Which of 11 crystals of three elements has a minimum direct gap of 0.84 eV, within 0.10 eV? This is answered by calculating the minimum direct gap of one candidate at a time, with WC in ABINIT 10.8.3. The table below lists the formation energy of each candidate, taken from earlier calculations.

| candidate | structure | formation energy (eV/atom) |
|---|---|---|
| VFeSb | half-Heusler | -0.27 |
| Ca2MgO3 | P-3m1 | -2.90 |
| CdZnS2 | R3m | -0.70 |
| TiIrAs | half-Heusler | -0.83 |
| CdZnS2 | P3m1 | -0.70 |
| TiSnO3 | P4mm | -2.36 |
| ZrSiC2 | P6_3mc | 0.01 |
| RbMgF3 | cubic perovskite | -3.26 |
| Ba2MgO3 | P-3m1 | -2.36 |
| TiSnO3 | cubic perovskite | -2.29 |
| AlInP2 | P3m1 | -0.37 |

Among crystals of three elements, earlier results suggest that the minimum direct gap mostly falls as the formation energy rises. The search uses this to choose the next candidate.

For the first candidate, TiSnO3 (P4mm), the calculation gives 2.19 eV.

Too high, so the next choice is TiSnO3 (cubic perovskite), whose formation energy is higher (-2.29 eV/atom). The result is 1.07 eV.

To bring the result down, the search picks a crystal with a higher formation energy: CdZnS2 (R3m) (-0.70 eV/atom). It gives 1.22 eV.

The result for CdZnS2 (R3m) moved away from the target, against the rule of thumb. So the formation energy is not all that counts, and the search continues. To bring the result down, the search picks a crystal with a higher formation energy: AlInP2 (-0.37 eV/atom). It gives 1.52 eV.

AlInP2 did not follow the rule of thumb: its result lies further from the target. The formation energy is therefore not all that matters. The search goes on. To bring the result down, the search picks a crystal with a higher formation energy: ZrSiC2 (0.01 eV/atom). It gives 0.83 eV.

This crystal meets the target of 0.84 eV, which ends the search.